Adjusting biaxial strain in the (100) plane to set the mean nearest-neighbour distance of Mg3BN3 (P4/mmm)

Calculations with LDA in Quantum ESPRESSO were used to find the biaxial strain in the (100) plane at which the mean nearest-neighbour distance of Mg3BN3 (P4/mmm) came to 1.747 Å, to within 0.001 Å. Runs were available for -0.75, 0, +0.75 and +1.5 %, and only for these.

Starting at 0 %, the calculation returned 1.740 Å. +1.5 % was run next and gave 1.754 Å. It lay on the side indicated by physics, since stretching a crystal usually moves its atoms apart and the value so far had been too low. A linear estimate from the last two runs put the target at about +0.75 %. The run was made at +0.75 %, the closest setting available, and gave 1.747 Å. This lay close enough to 1.747 Å, and the search was ended after three runs.